Looking for a bulk modulus of 140.1 GPa within 2.0 GPa among 12 crystals that contain phosphorus, calculating one candidate at a time with PBEsol in VASP 6.6.1.

The table below gives the formation energy of each candidate, taken from earlier calculations.

| candidate | structure | formation energy (eV/atom) |
|---|---|---|
| GaIn3SbP3 | Amm2 | -0.1715 |
| Ga3InP4 | I-42m | -0.3435 |
| Ga3CuP2Se2 | P-4m2 | -0.4242 |
| AlBP2 | P3m1 | -0.1972 |
| Zr4AuP | P4/mcc | -0.7693 |
| AlIn4As2P3 | R3m | -0.2358 |
| Al3B2As3P2 | R3m | -0.1304 |
| Ga2CuPS2 | I-4m2 | -0.5279 |
| Al4GaAs3P2 | I-4m2 | -0.4469 |
| AlTlAsP | R3m | -0.1209 |
| Sn3P4 | P-43m | 0.0578 |
| AlGa5As4P2 | Pmm2 | -0.3537 |

Among crystals that contain phosphorus, a higher formation energy mostly goes with a lower bulk modulus in earlier results. We use that to guide the choice.

First candidate: AlGa5As4P2, with a bulk modulus of 75.0 GPa. Below target. Next is Zr4AuP, with a lower formation energy (-0.7693 eV/atom). Result: 139.8 GPa. That matches 140.1 GPa within the tolerance, so this is our crystal.